One of 9 crystals that contain tantalum is to be found whose elastic constant C11 is 420 GPa, to within 9 GPa. PBEsol calculations in the unnamed plane-wave code treat one candidate at a time.

Table: mean nearest-neighbour distance for each candidate, from earlier calculations.

| candidate | structure | mean nearest-neighbour distance (Å) |
|---|---|---|
| Ta2Al3 | P4/m | 2.70 |
| HfTaAlC | P-6m2 | 2.37 |
| K2TaSbO6 | Fm-3m | 2.15 |
| HfTaVN3 | P-6 | 2.09 |
| TaNbRuC | P-6m2 | 2.31 |
| Ta6V7 | R-3m | 2.61 |
| TaN | WC type | 2.22 |
| TaMoN2 | P-6 | 2.05 |
| TaAlCu2 | P4/mmm | 2.57 |

Earlier results for crystals that contain tantalum show that those with a larger mean nearest-neighbour distance mostly have a lower elastic constant C11. This guides the choice. The search starts with Ta6V7, which gives 283 GPa. The result is below the target. A smaller mean nearest-neighbour distance is needed, so HfTaAlC (2.37 Å) comes next and gives 337 GPa. Since the value is too low, the next candidate has a smaller mean nearest-neighbour distance: TaN, with 2.22 Å. Result: 675 GPa. Linear estimate from the last two results: mean nearest-neighbour distance about 2.33 Å. The nearest remaining candidate, TaNbRuC at 2.31 Å, gives 424 GPa. With this result the target 420 GPa is met, and this crystal is the answer.